### Adjusting the pressure to reach a set lattice parameter c in LaCrAsO (P4/nmm)

The pressure at which the lattice parameter c of LaCrAsO (P4/nmm) attains 8.5867 Å, within 0.0100 Å, was located by means of PBEsol calculations in Quantum ESPRESSO. Runs are available at 0, 1.5, 3, 4.5 and 6 GPa and at no other settings.

At 0 GPa, the initial run gave a value of 8.6615 Å. The value obtained so far was too high. Since pressure usually shortens the lattice parameters, the next run used 3 GPa, which gave 8.5247 Å. A straight line through the last two points reaches the target at about 1.6 GPa. The nearest available setting is 1.5 GPa, which gave 8.5894 Å. The result is within the tolerance, and no further runs were needed. In total the search took three runs.